### Search among crystals that contain molybdenum for a specified Young's modulus

Among 12 crystals that contain molybdenum, the one with a Young's modulus of 153.5 GPa, within 10.0 GPa, was sought. The Young's modulus was calculated for one candidate at a time with MACE-MPA-0 in MACE. The following table gives the formation energy of the candidates, taken from earlier calculations.

| candidate | structure | formation energy (eV/atom) |
|---|---|---|
| AlCoMo2 | F-43m | -0.046 |
| ZrMoN2 | P6_3/mmc | -0.801 |
| W2MoSi6 | Fmmm | -0.412 |
| AgMo3 | Pm-3n | 0.369 |
| FeCu2Mo | Pmmm | 0.256 |
| MnAl9HgMo | P-6m2 | -0.022 |
| TaMoC2 | P-3m1 | -0.190 |
| TaMoSi2Ge2 | Amm2 | -0.278 |
| Hf2TiMoSi2 | P2_1/m | -0.723 |
| Ti4WMo3C4N4 | P3m1 | -0.625 |
| TiAl3Co3Mo | R-3m | -0.218 |
| TaNbMo | P3m1 | -0.078 |

For crystals that contain molybdenum, earlier results indicate that the Young's modulus is mostly lower where the formation energy is higher. This was taken into account when the candidates were chosen.

A value of 315.3 GPa was obtained for the first candidate, TaMoSi2Ge2.

As the value exceeded the target, FeCu2Mo, whose formation energy is higher at 0.256 eV/atom, was calculated next and gave 112.6 GPa.

A crystal with a lower formation energy was needed after this low value, and MnAl9HgMo, at -0.022 eV/atom, was calculated, giving 39.9 GPa.

Contrary to expectation, the result for MnAl9HgMo lies further from the target, so the formation energy alone is not decisive. Further candidates were then calculated. A crystal with a lower formation energy was needed after this low value, and TaMoC2, at -0.190 eV/atom, was calculated, giving 461.7 GPa.

The two most recent results, joined by a straight line, point to a formation energy of roughly -0.067 eV/atom. TaNbMo, with -0.078 eV/atom, is the nearest remaining candidate, and its calculation gave 154.1 GPa.

This crystal is thus the one that was looked for, and no further candidates were calculated.